**Finding a crystal with a chosen density among crystals that contain silicon**

Question: which of 10 crystals that contain silicon reaches a density of 4.996 g/cm³, within 0.200 g/cm³? I answer it one calculation at a time, with PBEsol in VASP.

Known mean atomic mass for all candidates:

| candidate | structure | mean atomic mass (u) |
|---|---|---|
| MgCu2SiO4 | P-3m1 | 30 |
| Hf2TiSiO8 | Cmm2 | 47 |
| ZnSiAs2 | P4/mmm | 61 |
| NiIr3Si4 | Pm | 93 |
| ZrHfSi2 | Pm | 81 |
| Al2SiGeO7 | Cm | 24 |
| Ti2NiSi6 | I4/mmm | 36 |
| CoNi4Si10 | C2/m | 38 |
| SiC | Amm2 | 20 |
| La4Mn3NiSi4 | Pmm2 | 74 |

Among crystals that contain silicon, a higher mean atomic mass has mostly gone with a higher density in earlier results. This guides my choice. Hf2TiSiO8 comes first. It gives 7.282 g/cm³. The result is above the target, so the next pick has a lower mean atomic mass. That is Al2SiGeO7, with 24 u, and it gives 3.833 g/cm³. The last two results, joined by a straight line, point to a mean atomic mass of about 32 u. I pick MgCu2SiO4, at 30 u, and get 4.765 g/cm³. A linear estimate gives a mean atomic mass of about 31 u. Among the remaining candidates, Ti2NiSi6 is closest with 36 u. It gives 3.982 g/cm³. Ti2NiSi6 went the wrong way, contrary to the rule of thumb. The mean atomic mass does not decide everything. The search goes on. Since the result falls short of the target, the next candidate should have a higher mean atomic mass. This is CoNi4Si10 (38 u), which gives 4.953 g/cm³. This crystal meets the target. Done after five runs.